Search for the pressure at which ZnPbTe2 (P-6m2) reaches a target lattice parameter c

For ZnPbTe2 (P-6m2), the pressure is varied until the lattice parameter c comes within 0.03 Å of 17.31 Å, with each setting calculated in UPET at the PET-OMat-S+D3(BJ) level. Only the settings 0, 0.5, 1, 1.5 and 2 GPa are available for runs.

The first run is made at 0 GPa and gives 17.72 Å. The next setting is 0.5 GPa, since the value so far is too high and pressure usually shortens the lattice parameters. The run with 0.5 GPa returns 17.48 Å. From a linear estimate based on the last two results, the target is expected near 0.85 GPa. The closest setting that can be used is 1 GPa, where 17.30 Å is obtained. The target is thereby met within the tolerance, so no further runs are made.